For NbAlO4 (P2_1/c), the pressure is sought at which the mean nearest-neighbour distance equals 1.8936 Å within 0.0020 Å. The search uses PBEsol as implemented in Quantum ESPRESSO 7.5. Calculations can be run only at the following settings: 0, 3, 6 and 9 GPa.

Run one is made at 0 GPa and gives 1.9190 Å.

It is known that pressure usually brings the atoms closer together. With the present value too high, the search therefore moves to 6 GPa, which returns 1.8993 Å.

On a linear estimate from the two most recent runs, the target lies near 7.7 GPa. A run at 9 GPa, the nearest available setting, gives 1.8901 Å.

The search ends without a match. Settings 6 GPa and 9 GPa are neighbours, and their results bracket the target of 1.8936 Å, yet both fall outside the tolerance. Of the two, 9 GPa comes closest, with 1.8901 Å, and linear interpolation puts the target at roughly 7.9 GPa.